## Selection from crystals of three elements for a given net spin moment per atom

Which of 14 crystals of three elements has a net spin moment per atom of 1.205 μB, within 0.080 μB? Net spin moment per atom is calculated one candidate at a time with PBE in VASP.

Earlier calculations give the mean nearest-neighbour distance of each candidate:

```
candidate,mean nearest-neighbour distance (Å)
Mn3Co2Ni (P4/mmm),2.4878
Mn6ZnGe (P4/mmm),2.4909
NbFeB (Fmmm),2.3078
VCo2Sn (Heusler),2.6059
Fe2CoPd (P2/m),2.6118
Fe3Co2Pd (P4/mmm),2.4916
Co3RuSi4 (R3),2.3241
AlCo4Ge (P-6m2),2.3671
CdFeCo2 (Heusler),2.5835
Na2CrO2 (Immm),2.1328
Mn3Fe2Pt3 (P-4m2),2.6595
GdV2Ge2 (I4/mmm),2.6386
Fe2Ni9Pt (P-3m1),2.4938
MnFe2Ni9 (P-3m1),2.4989
```

Among crystals of three elements, a larger mean nearest-neighbour distance has mostly gone with a larger net spin moment per atom in earlier results. The choice follows this.

1. Start with Co3RuSi4. Its net spin moment per atom is 0.117 μB.
2. The value lies below the target, and a candidate with a larger mean nearest-neighbour distance is taken: MnFe2Ni9 (2.4989 Å), which gives 1.209 μB.

This is the crystal sought, found after two runs.